# Finding the biaxial strain in the (11-20) plane at which AlInO3 (R32) reaches a target density

For AlInO3 (R32), the biaxial strain in the (11-20) plane is sought at which the density comes to 5.879 g/cm³, with a tolerance of 0.008 g/cm³. Each run is a PBE calculation in VASP. Calculations are available only at -2.25, -1.5, -0.75 and 0 %.

Beginning at 0 %, the calculation returns 5.777 g/cm³.

It is known that stretching a crystal usually lowers its density. Given a result that is too low, the search continued with -0.75 %, which gave 5.830 g/cm³.

From a linear estimate through the last two points, the target lies at about -1.44 %. The next run therefore uses -1.5 % and gives 5.883 g/cm³.

The value falls within the tolerance, which ends the search after three runs.